A screen of crystals of three elements by longitudinal speed of sound

Here the question is which of 10 crystals of three elements gives a longitudinal speed of sound of 7.6 km/s. A deviation of 0.2 km/s is allowed. The longitudinal speed of sound is calculated candidate by candidate, using PBEsol in Quantum ESPRESSO. The table lists the mean atomic mass of each candidate. These values are already known.

| candidate | mean atomic mass (u) |
|---|---|
| KHBr2 (I4/mcm) | 50.0 |
| PbAs2O6 (P-31m) | 50.3 |
| HfSi3C4 (Amm2) | 38.8 |
| Ga2SbAs (P-4m2) | 84.0 |
| Al2AsP (P-4m2) | 40.0 |
| HgCdSe2 (P-4m2) | 117.7 |
| Cd2HgTe3 (I-4m2) | 134.7 |
| LiMgP (half-Heusler) | 20.7 |
| LiBiF6 (R-3) | 41.2 |
| Ge2SnPb (P-4m2) | 117.8 |

For crystals of three elements, earlier results link two properties. When the mean atomic mass is higher, the longitudinal speed of sound is mostly lower. The search follows this trend.

First comes Al2AsP. Its result is 6.7 km/s. The value is too low. The next crystal, LiMgP, has a lower mean atomic mass: 20.7 u. It gives 7.6 km/s. This crystal meets the target of 7.6 km/s. The search is complete.